For Ir (hcp), the biaxial strain in the (0001) plane is varied until the density reaches 22.67 g/cm³, within 0.05 g/cm³. Each value comes from r2SCAN in GPAW. Only the settings -2, -1, 0, +1 and +2 % are available for runs.

Starting at +1 %, the result is 22.04 g/cm³. Stretching a crystal usually lowers its density. With the value so far too low, the search continues at 0 %, which yields 22.31 g/cm³.

From a linear estimate the target lies at about −1.3 %. Running at the nearest setting, −1 %, yields 22.57 g/cm³. Still short of the target, so we continue in the same direction to −2 % and get 22.83 g/cm³. The search ends without a match. The target of 22.67 g/cm³ falls between the results of the neighbouring settings −2 % and −1 %, and both miss it by more than the tolerance. −1 % comes closest, at 22.57 g/cm³. Linear interpolation puts the target near −1.4 %.